## Search for a target gap between filled and empty levels among silver-doped crystals that contain oxygen

Question: which of the 8 silver-doped crystals that contain oxygen has a gap between filled and empty levels of 1.154 eV, within 0.050 eV? I calculate the gap between filled and empty levels with r2SCAN+D3(BJ) in the unnamed code, one candidate at a time. From earlier calculations I already have the distance to the site's neighbours of each candidate:

```
candidate    crystal structure                      defect  mean distance to neighbours (Å)
Mg3Zn5O8                    Cm  Ag-doped, cell of 32 atoms                            2.199
TiO2                  I4_1/amd  Ag-doped, cell of 30 atoms                            2.037
ZnWO4                     P2/c  Ag-doped, cell of 24 atoms                            2.211
Cd3Cu2Sn3O8                 C2  Ag-doped, cell of 32 atoms                            2.756
LiTaO3                     R3c  Ag-doped, cell of 70 atoms                            2.007
ZrO2                    Pca2_1  Ag-doped, cell of 24 atoms                            2.235
Al2O3                     R-3c  Ag-doped, cell of 70 atoms                            2.097
Cd2SnO4                   Pbam  Ag-doped, cell of 28 atoms                            2.369
```

My choice follows earlier results for silver-doped crystals that contain oxygen, in which a larger distance to the site's neighbours mostly came with a smaller gap between filled and empty levels. First candidate: Ag-doped Cd2SnO4. Its gap between filled and empty levels comes out as 0.527 eV. The result is too low. Next is Ag-doped Al2O3, with a distance to the site's neighbours of 2.097 Å, which is smaller. It gives 1.161 eV. This crystal meets the target of 1.154 eV, and the search is over.